BaTiO3 (cubic perovskite): setting the density by share of Ti replaced by Ta

At which share of Ti replaced by Ta does the density of BaTiO3 (cubic perovskite) reach 8.50 g/cm³, within 0.20 g/cm³? Calculations with r2SCAN in the unnamed code answer this. At settings other than 0, 33.3, 66.7 and 100 %, no runs can be done.

The search begins at 33.3 %, with a result of 7.02 g/cm³. With the value below target and no direction yet known, a run at 100 % follows and yields 8.88 g/cm³. Bracketed by 33.3 % and 100 %, the target calls for a run at 66.7 %, which gives 7.94 g/cm³. No setting meets the tolerance. The neighbouring settings 66.7 % and 100 % bracket the target of 8.50 g/cm³, but neither result lies close enough. Closest is 100 %, at 8.88 g/cm³. A straight line between the two results reaches the target at about 87 %.